The question here is which of 10 crystals that contain palladium has a mean nearest-neighbour distance of 2.6829 Å, within 0.0070 Å. The mean nearest-neighbour distance was calculated with PBEsol in VASP, for one candidate at a time. The table below lists the mean atomic mass of each candidate, which is already known.

| candidate | structure | mean atomic mass (u) |
|---|---|---|
| PdPtGe2 | P4mm | 111.69 |
| PdSiGe | P4/nmm | 69.05 |
| CdNiPd2 | Pmm2 | 95.99 |
| MnFe2CoNi6Pd6 | I4mm | 76.01 |
| MnFePd | P3m1 | 72.40 |
| Fe2Ni2PdPt3 | Cmmm | 115.09 |
| MnCoNi3Pd3 | P-4m2 | 76.15 |
| Co3Pd2 | R-3m | 77.93 |
| Co2PdPtO4 | C2/m | 60.42 |
| Co2Pd | I4/mmm | 74.76 |

Earlier results for crystals that contain palladium show that those with a higher mean atomic mass mostly have a larger mean nearest-neighbour distance. We use this to guide the choice of candidates.

Starting with Co3Pd2, we obtain a mean nearest-neighbour distance of 2.5181 Å.

Since the result is too low, we moved to a higher mean atomic mass and calculated CdNiPd2 (95.99 u), obtaining 2.6865 Å.

With 2.6865 Å, the result for CdNiPd2 is within the tolerance, and the search ends after two runs.